**Screening crystals of four elements for a given mean nearest-neighbour distance**

Which of 12 crystals of four elements has a mean nearest-neighbour distance of 2.771 Å, within 0.040 Å? We answer this by calculating the mean nearest-neighbour distance of one candidate after another with PBEsol in VASP.

The candidates and their known mean atomic mass are as follows.

```
candidate            mean atomic mass (u)
GaInCd4O6 (P2/m)                       61
Ba2NbFeO6 (Fm-3m)                      52
MgZnAsCl (P3m1)                        50
BaNa2BrN (P4/mmm)                      55
Fe3NiCuPt (Pm)                         81
Si2SnPbO8 (Cmmm)                       43
CuAgSb2S4 (Pmn2_1)                     68
LaLu2YO6 (R32)                         67
SrTiZn4Sb4 (P2/m)                      88
Hf2SiGeO8 (P3m1)                       49
Hg2Pb6Se5S3 (Pm)                      133
CaSn3Se2S2 (P4/mmm)                    77
```

Among crystals of four elements, a higher mean atomic mass mostly goes with a larger mean nearest-neighbour distance, according to earlier results. The search uses this trend.

1. Fe3NiCuPt is calculated first and gives a mean nearest-neighbour distance of 2.496 Å.
2. The value is too low. We therefore turn to SrTiZn4Sb4, whose mean atomic mass is higher at 88 u, and obtain 2.765 Å.

After two runs, the target is met by SrTiZn4Sb4, with 2.765 Å.